### Finding the strain along [0001] under uniaxial stress at which SiC (P6_3mc) reaches a wanted minimum direct gap

Using VASP with r2SCAN+D3(BJ), we search for the strain along [0001] under uniaxial stress at which the minimum direct gap of SiC (P6_3mc) equals 3.524 eV, allowing 0.004 eV. Before the calculations, the structures were relaxed using PBEsol. Runs can be performed at -1.5, 0, +1.5 and +3 %, but not at any intermediate setting.

The first calculation, at 0 %, yields 3.554 eV. The value is above the target. A second run at +1.5 % is needed to find the direction, and gives 3.524 eV. This is within the tolerance, so the search ends here after two runs.